The task is to find the biaxial strain in the (001) plane that brings the mean nearest-neighbour distance of ZrHfNbN3 (I4mm) to 2.2175 Å within 0.0004 Å. To this end, calculations were performed with SevenNet-l3i5 in SevenNet. Runs are possible at -0.8, 0, +0.8 and +1.6 % and at no other settings.

The initial run was made at 0 % and produced 2.2221 Å. Because stretching a crystal usually moves its atoms apart, a value that is too high indicates which side of the range to pursue. The run at -0.8 % was chosen on that basis and yields 2.2174 Å. The search is therefore complete, having required two runs in total.